## Identification among crystals of the Cu3Au type of a crystal with a given density

This entry records the search for a crystal, among 11 crystals of the Cu3Au type, with a density of 5.603 g/cm³, within 0.200 g/cm³. The density is calculated with PBEsol in GPAW, one candidate at a time.

For all candidates, the mean atomic mass is available in advance, as shown below.

```
candidate	mean atomic mass (u)
TiPd3	91.78
MnNi3	57.75
Ti3Nb	59.13
Ti3In	64.61
Ti3Ni	50.57
CoPd3	94.55
Rh3Ir	125.24
InAg3	109.61
Cu3Pd	74.26
Al3Cu	36.12
AlCo3	50.95
```

Among crystals of the Cu3Au type, earlier results indicate that a higher mean atomic mass mostly goes with a higher density. The choice of candidates follows this trend.

Calculated first, MnNi3 gives a density of 8.807 g/cm³.

Too high, so Al3Cu is tried next, with a lower mean atomic mass of 36.12 u. Its result is 4.058 g/cm³.

Linear estimation from the two latest results points to a mean atomic mass near 43.16 u. The remaining candidate closest to this is Ti3Ni (50.57 u), for which the result is 5.728 g/cm³.

This lies within the tolerance around the target of 5.603 g/cm³, so this crystal is the one sought. The search required three runs.